# Strain along [0001] under uniaxial stress as a route to a target density in MgCdSn2O6 (R3)

At which strain along [0001] under uniaxial stress does the density of MgCdSn2O6 (R3) reach 6.379 g/cm³, within 0.009 g/cm³? Calculations with r2SCAN in VASP 6.6.1 answer this. Runs could be performed at 0, +1.5, +3 and +4.5 % and at no other settings.

The search begins at 0 %, which gives 6.442 g/cm³.

Here the value was too high, and stretching a crystal usually lowers its density. The next setting chosen on that basis was +3 %, giving 6.327 g/cm³.

A straight line through the last two runs reaches the target at about +1.6 %. The nearest available setting is +1.5 %, which gives 6.384 g/cm³.

Since this is within the tolerance of the target value, the search was complete after three runs.